# Finding the strain along [001] under uniaxial stress at which Cs2MnS2 (Ibam) reaches a target volume per atom

In this section I look for the strain along [001] under uniaxial stress that brings the volume per atom of Cs2MnS2 (Ibam) to 34.14 Å³, within 0.03 Å³, with calculations done in Quantum ESPRESSO at the PBE level. Only the settings -2, -1, 0, +1 and +2 % were available for the runs.

Starting at 0 %, the calculation returns 34.00 Å³. Physics gives a clear hint here: stretching a crystal usually gives it more volume. With the value too low, the next setting to try was +2 %, and it produced 34.28 Å³.

Drawing a straight line through the last two results, the target would be reached at about +1.0 %. The closest setting available is +1 %, and it gives 34.13 Å³. Since this result lies within the tolerance, the search was complete after three runs.